We wish to know the biaxial strain in the plane normal to [001] at which the band gap of GaAs (zinc blende) comes to 1.03 eV, give or take 0.01 eV. Calculations with r2SCAN, carried out in the unnamed plane-wave code, will settle the question. We are restricted to the settings -3, -2.5, -2, -1.5, -1, -0.5 and 0 %, since runs are possible at these and at no others.

The opening run is made at -0.5 %, and it returns 0.99 eV. We are below the target, but with only one point we cannot say which way to move. A run at -1 % gives 1.01 eV. The straight line through the last pair of points crosses the target at about -1.50 %, so the next run is at -1.5 %, the nearest setting. It yields 1.04 eV. This lies within the tolerance, so we are finished after three runs.